The question addressed here is at which pressure the Poisson's ratio of SrF2 (fluorite) reaches 0.3166, within 0.0030, and it is answered by PBEsol calculations in Quantum ESPRESSO. Calculations are available only at 0, 3, 6 and 12 GPa, so the answer can be given only in terms of these settings.

The first run, at 0 GPa, gives 0.2949.

With the first run at one end of the range producing a value that was too low, only settings lying on one side were left to examine. Of these, 6 GPa came next, and the result was 0.3330.

A straight line through the last two runs reaches the target at about 3.4 GPa. The nearest available setting is 3 GPa, which gives 0.3155.

Since this agrees with the target of 0.3166 within the tolerance, no further runs are needed.